Searching films that contain molybdenum for a given surface energy

Which of these 11 films that contain molybdenum has a surface energy of 3.52 J/m², within 0.06 J/m²? We find out by calculating surface energy for one candidate after another with r2SCAN in VASP. For each candidate, the mean nearest-neighbour distance is already known from earlier calculations, as shown in the table.

```
candidate        crystal structure    film  mean nearest-neighbour distance (Å)
RuMoSi(110)           half-Heusler  10.2 Å                                2.441
NbMo3(0001)                   R-3m   5.5 Å                                2.547
HfMo2Si6(001)                 C222  19.5 Å                                2.533
Ta2Mo5(001)                 I4/mmm  11.1 Å                                2.712
HfMoO5(010)                     Cm   7.7 Å                                1.853
Mo2SiC(100)                 Pmn2_1   6.0 Å                                2.089
Ti2WMoC4(010)                 C2/m   6.1 Å                                2.055
W2MoSi4Ge2(100)               Fmm2   9.2 Å                                2.531
TaMo2(100)                    Fmmm   6.3 Å                                2.589
TiMoN(110)                  I4_1md   4.4 Å                                1.960
TiMoC(100)                   I-4m2   6.3 Å                                2.031
```

Earlier results for films that contain molybdenum show that those with a larger mean nearest-neighbour distance mostly have a higher surface energy. We can use that to guide the choice. First up is W2MoSi4Ge2(100): 2.15 J/m². This is too low. A crystal with a larger mean nearest-neighbour distance is next. This is Ta2Mo5(001), with a mean nearest-neighbour distance of 2.712 Å. It gives 4.01 J/m². A straight line through the last two results puts the target at a mean nearest-neighbour distance of about 2.664 Å. The closest remaining candidate is TaMo2(100), at 2.589 Å, and it gives 3.55 J/m². This one meets the target of 3.52 J/m² within the tolerance, which makes it the crystal we were after.